Finding the pressure at which GaAu4Pb (R3) reaches a target mean nearest-neighbour distance

The aim here is to find the pressure at which the mean nearest-neighbour distance of GaAu4Pb (R3) equals 2.751 Å to within 0.004 Å. The calculations use PBEsol as implemented in VASP 6.6.1. Calculations are available only at 0, 3, 6 and 12 GPa.

At 0 GPa, the starting point, the value is 2.777 Å. It is known that pressure usually brings the atoms closer together. Given a result that is too high, the search continued with 3 GPa, which gave 2.769 Å. From a linear estimate through the last two points, the target lies at about 9.8 GPa. The next run therefore uses 12 GPa and gives 2.741 Å. A straight line through the previous two results crosses the target at about 8.8 GPa. Taking the nearest available setting, 6 GPa, yields 2.759 Å. The neighbouring settings 6 GPa and 12 GPa give results on either side of 2.751 Å, both outside the tolerance. No setting in the search satisfies it. The best available is 6 GPa, with 2.759 Å, while a linear estimate puts the target at about 8.7 GPa.